Here, 12 films that contain tungsten are candidates for a surface energy of 2.05 J/m², with a tolerance of 0.08 J/m². Their surface energies are calculated singly with PET-OMAD-S, run in UPET, until one fits.

For each candidate, the mean nearest-neighbour distance is already known from previous calculations:

| candidate | crystal structure | film | mean nearest-neighbour distance (Å) |
|---|---|---|---|
| TaWMo3(010) | Cm | 4.5 Å | 2.5402 |
| WN(11-20) | WC type | 7.1 Å | 2.1153 |
| W5Mo(010) | Cmmm | 4.5 Å | 2.5947 |
| W3Mo2(010) | Fmmm | 8.9 Å | 2.6520 |
| WMo3(110) | P4/mmm | 6.7 Å | 2.6559 |
| V2WGe6(001) | C222 | 13.3 Å | 2.5432 |
| ZrWSi2(010) | Pmc2_1 | 5.0 Å | 2.5021 |
| TiRh2W(110) | P4/mmm | 3.9 Å | 2.5383 |
| Pt3W(100) | I4/mmm | 3.9 Å | 2.6031 |
| WMoSi3Ge(110) | P4mm | 6.9 Å | 2.5527 |
| TaNbW2(001) | C2/c | 6.9 Å | 2.6937 |
| WO3(100) | P4/ncc | 8.0 Å | 1.7806 |

Among films that contain tungsten, previous calculations indicate that a larger mean nearest-neighbour distance usually goes with a higher surface energy. This trend informs which candidate to examine next.

The first candidate is V2WGe6(001), whose surface energy comes out as 1.39 J/m². Too low, then. Moving to a larger mean nearest-neighbour distance leads to TaNbW2(001) (2.6937 Å), for which the calculation returns 2.94 J/m². A linear estimate from the last two results gives a mean nearest-neighbour distance of about 2.6073 Å. Pt3W(100) is nearest among those left. Its mean nearest-neighbour distance is 2.6031 Å, and it gives 2.36 J/m². Linear estimation gives a mean nearest-neighbour distance of about 2.5547 Å for the target. Among the candidates left, WMoSi3Ge(110) lies nearest at 2.5527 Å, and its result is 2.08 J/m². At 2.08 J/m², the value for WMoSi3Ge(110) satisfies the requirement, after four runs in all.